## Band gap of crystals that contain nickel: search for a target value

The aim was to find which of 10 crystals that contain nickel had a band gap of 2.797 eV, within 0.100 eV. The band gap was calculated for one candidate at a time with PBE+U in VASP. Before these calculations, the structures had been relaxed with PBEsol.

The table below lists the known mean atomic mass of each candidate.

| candidate | structure | mean atomic mass (u) |
|---|---|---|
| NiSnBi2O6 | R3 | 69 |
| TiZn3NiSiO8 | R3m | 33 |
| LiFeNi3AgO8 | R3m | 34 |
| TiZn2Ni2SiO8 | Imm2 | 32 |
| Mn3NiF8 | P2/m | 31 |
| FeNi3Ag2O8 | R-3m | 41 |
| Ni3SeO6 | R3 | 35 |
| NiSiBi2O6 | R3 | 60 |
| NiF2 | rutile | 32 |
| NiPbBi2O6 | R3 | 78 |

Among crystals that contain nickel, earlier results had shown that the band gap was mostly smaller where the mean atomic mass was higher. The candidates were picked with this in mind.

1. The calculation for NiF2, taken first, gave 5.439 eV.
2. Since the value exceeded the target, NiSiBi2O6, with its higher mean atomic mass of 60 u, was taken next, giving 2.822 eV.

This was the crystal that was sought, and the search stopped after two runs.